The aim is to find the share of P replaced by Sb that gives ZnSnP2 (I-42d) a mean nearest-neighbour distance of 2.376 Å, to within 0.010 Å. We run calculations with LDA in CP2K to find it. The runs are limited to 0, 25, 50, 75 and 100 %.

The first run is at 25 %. It gives 2.412 Å.

This is above the target. We cannot yet tell which way to move. A second run at 75 % gives 2.488 Å.

From the last two runs, a straight line puts the target near 1 %. We use 0 %, which is nearest. This gives 2.379 Å.

This is within the tolerance, and the search is finished.